The question is which of 11 crystals of space group C222 has a band gap within 0.2 eV of 1.6 eV. HSE06@PBE calculations in GPAW 26.7.0 are done for one candidate at a time. Before the calculations, the structures were relaxed using PBEsol.

The table lists the mean atomic mass of the candidates, which is already available.

| candidate | mean atomic mass (u) |
|---|---|
| Ge2SnO6 | 40 |
| RbGa4Tl3Te4Se4 | 113 |
| SnC2O6 | 27 |
| Al2SbAs | 63 |
| GeSn3O8 | 46 |
| ZnBe2H6 | 10 |
| Y2TaNbO8 | 48 |
| ZnCdHgSe3 | 103 |
| HfSi2O6 | 37 |
| Y3AlIn4N8 | 54 |
| Hf2GeO6 | 58 |

Among crystals of space group C222, a higher mean atomic mass has mostly gone together with a smaller band gap in earlier results, and the choice was made accordingly.

The first candidate is Ge2SnO6, with a band gap of 4.4 eV. The value is above the target, and Al2SbAs, with a higher mean atomic mass of 63 u, is tried next. It gives 1.7 eV. The result for Al2SbAs, 1.7 eV, meets the target of 1.6 eV. In total two runs were needed.